We have 12 crystals of space group Amm2. We want one whose net spin moment per atom is 0.365 μB, give or take 0.060 μB. The net spin moment per atom comes from PBEsol calculations in VASP, one crystal after another.

The table lists the density of states near the Fermi level for each candidate. These values come from earlier calculations.

| candidate | DOS within 0.2 eV of the Fermi level (states/eV per atom) |
|---|---|
| VMnB2 | 0.69 |
| CoPdSi | 0.75 |
| Mn3Ni3Sn2 | 0.88 |
| RuPbSO3 | 0.71 |
| FeCoNi | 0.93 |
| Co5PdSiGe2 | 0.88 |
| CoPt5Si2Ge | 0.53 |
| Mn5FeGe2 | 0.82 |
| FeNiB2 | 0.46 |
| GdYGe2 | 0.57 |
| Mn3Ga2Fe3 | 0.90 |
| TiAl3CoW | 0.66 |

We use a trend from earlier results. In crystals of space group Amm2, the net spin moment per atom is mostly larger when the density of states near the Fermi level is higher.

For Mn3Ga2Fe3, the first candidate, the net spin moment per atom is 1.173 μB. This is too high. So the next crystal should have a lower density of states near the Fermi level. We take VMnB2, with density of states near the Fermi level 0.69 states/eV per atom. It gives 0.334 μB. So the search ends with this crystal, close enough to 0.365 μB.